The task is to find the pressure at which HfAl (Cmcm) has a lattice parameter b of 10.42 Å, within 0.02 Å. The runs use PBE in SIESTA. Only the following settings are available: 0, 5, 10, 15 and 20 GPa.

Start at 10 GPa. Result: 10.63 Å. Because pressure usually shortens the lattice parameters and the current value is too high, the next setting to try is 20 GPa. This yields 10.43 Å. The target was 10.42 Å. This result is within the tolerance, so the search ends.